Using r2SCAN in the unnamed plane-wave code, we calculate the density of states near the Fermi level of candidates from a set of 13 films with (001) faces that contain silicon, one at a time, until one lies within 0.01 states/eV per atom of 0.42 states/eV per atom.

We start from the mean nearest-neighbour distance of each candidate, which earlier calculations provide. The table shows the values.

<table>
<tr><th>candidate</th><th>crystal structure</th><th>film</th><th>mean nearest-neighbour distance (Å)</th></tr>
<tr><td>Ni4PtSi5(001)</td><td>–</td><td>14 Å, Pt at the surface</td><td>2.2781</td></tr>
<tr><td>CoNiSi2(001)</td><td>P2_1</td><td>4.5 Å</td><td>2.2638</td></tr>
<tr><td>HfTa2Si6(001)</td><td>C222</td><td>6.6 Å</td><td>2.5665</td></tr>
<tr><td>Zr2Ti3Si10(001)</td><td>–</td><td>11 Å, Zr at the surface</td><td>2.5407</td></tr>
<tr><td>NiSi(001)</td><td>P2_13</td><td>13.4 Å</td><td>2.3105</td></tr>
<tr><td>CoNi3Si4(001)</td><td>–</td><td>11 Å, Co at the surface</td><td>2.2465</td></tr>
<tr><td>Ni4PdSi5(001)</td><td>–</td><td>14 Å, Pd at the surface</td><td>2.2763</td></tr>
<tr><td>Ta2NbSi2Ge4(001)</td><td>–</td><td>13 Å, Ge at the surface</td><td>2.6188</td></tr>
<tr><td>NbWSi(001)</td><td>–</td><td>10 Å, Si at the surface</td><td>2.6109</td></tr>
<tr><td>ScZr3Hf4Si8(001)</td><td>–</td><td>12 Å, Sc at the surface</td><td>2.5449</td></tr>
<tr><td>CoNi4Si5(001)</td><td>–</td><td>14 Å, Co at the surface</td><td>2.2517</td></tr>
<tr><td>Ti2MoSi6(001)</td><td>C222</td><td>12.9 Å</td><td>2.5434</td></tr>
<tr><td>W2MoSi6(001)</td><td>C2/m</td><td>8.9 Å</td><td>2.5124</td></tr>
</table>

Earlier results for films with (001) faces that contain silicon show that those with a larger mean nearest-neighbour distance mostly have a higher density of states near the Fermi level. We use this to guide the choice. We start with ScZr3Hf4Si8(001), which gives 0.54 states/eV per atom. To bring the result down, we choose Zr2Ti3Si10(001), whose mean nearest-neighbour distance of 2.5407 Å is smaller. Its result is 0.43 states/eV per atom. This is the crystal we were looking for, so the search stops here.